Which biaxial strain in the (0001) plane gives HfReSe2S2 (P-6m2) a volume per atom of 22.43 Å³, within 0.06 Å³? Calculations with rev-vdW-DF2, carried out in VASP 6.6.1, settle this. Calculations are available only at 0, +1.2, +2.4 and +3.6 %.

The initial run is made at 0 % and gives 21.13 Å³. So far the value is too low. The relevant fact is that stretching a crystal usually gives it more volume. Accordingly, +2.4 % is tried next. Its result is 22.00 Å³.

A linear estimate based on the two most recent runs gives about +3.6 %. The nearest setting available is +3.6 %, and the result there is 22.42 Å³. The target of 22.43 Å³ is thus met within the tolerance. The search ends after three runs.